What we set out to find was the biaxial strain in its plane that brought the minimum direct gap of Mo3Se2S4 (single layer) to 1.881 eV within 0.010 eV, using LDA calculations in CP2K. Only the settings -1, -0.5, 0, +0.5 and +1 % are admissible for the calculations.

To begin with we ran at 0 %, and the result was 1.823 eV. That was too low, and from one run we could not tell which way to move, so we ran a second one at +0.5 %. It gave 1.765 eV.

A straight line through the last two runs reached the target at about -0.50 %. The nearest setting available was -0.5 %, and it gave 1.887 eV. The run at -0.5 % gave 1.887 eV, which met the target of 1.881 eV. In all we had made three runs.